## Adjustment of pressure to reach a target lattice parameter a in GaBSbN (P3m1)

For GaBSbN (P3m1), the pressure is sought at which the lattice parameter a equals 3.22 Å within a tolerance of 0.01 Å. The lattice parameter a is calculated with rev-vdW-DF2 using VASP 6.6.1. Calculations are available only at 0, 1.5, 3 and 4.5 GPa.

Initially, a run is made at 0 GPa. It returns 3.27 Å. Because pressure usually shortens the lattice parameters, a value that is too high points to 3 GPa as the next setting. This run gives 3.24 Å.

A straight line through the two most recent results suggests the target near 5.0 GPa. The closest available setting is at 4.5 GPa, and there the value is 3.22 Å. The value is thus close enough to the target of 3.22 Å, and the search concludes.